We look for the strain along [11-20] under uniaxial stress that brings the transverse strain of Sc2AlGaO6 (P-6m2) to 0.64 % (tolerance 0.08 %), calculating with PBEsol in VASP. Calculations can be done at -2.4, -1.2, +1.2 and +2.4 % and at no other setting.

Run one is at -2.4 % and yields 0.78 %. We are too high at the moment. Since a crystal that is stretched in one direction usually shrinks across it, +1.2 % is the sensible next step. It comes out at -0.39 %. The target lies between the results at -2.4 % and +1.2 %, so the next run is at -1.2 %. It gives 0.39 %. The search ends without a match. The target of 0.64 % falls between the results for -2.4 % and -1.2 %, two neighbouring settings, and neither result is close enough. -2.4 % comes nearest with 0.78 %. Interpolating linearly puts the target at about -2.0 %.